Which of 11 crystals that contain lutetium has a density of 10.51 g/cm³, within 0.20 g/cm³? The density is calculated with PBEsol in VASP, one candidate at a time. The candidates and their known mean atomic masses are:

| candidate | structure | mean atomic mass (u) |
|---|---|---|
| LuYO3 | Pnma | 62.4 |
| LuPO4 | P2_1/c | 45.0 |
| KCaLuH6 | P-6m2 | 28.9 |
| LuHf2TaO8 | I-4 | 70.1 |
| LuPd4P2 | P4_2/mnm | 94.7 |
| LuF3 | P-3c1 | 58.0 |
| LuPd2Si2 | I4/mmm | 88.8 |
| Na3Lu2YS6 | C2/m | 58.3 |
| LuScPCl | R3m | 71.6 |
| LuPO4 | P6_422 | 45.0 |
| CeLu2YO6 | R32 | 67.5 |

Earlier results for crystals that contain lutetium show that those with a higher mean atomic mass mostly have a higher density. This trend guided the choice of candidates.

The search starts with LuF3, which gives 9.19 g/cm³. This is too low, so a crystal with a higher mean atomic mass is next: LuHf2TaO8, at 70.1 u. It gives 10.42 g/cm³. The crystal matches the target of 10.51 g/cm³. The search ends after two runs.